Which biaxial strain in the (100) plane gives Mg2SiSnAs4 (I-4) an in-plane stress of 0.8 GPa, within 0.2 GPa? Calculations with PET-MAD-S 1.6 in UPET 0.3.1 will tell us. Before guessing, remember that the setting can only be -2, -1, +1 and +2 %, because those are the runs we are able to do.

We start at −2 % and get −1.6 GPa. We are too low at this point. The physics helps here: more stretching needs more tensile stress. So we move to +1 %, and that gives 0.7 GPa. Here the result is inside the tolerance, and the search is done after two runs.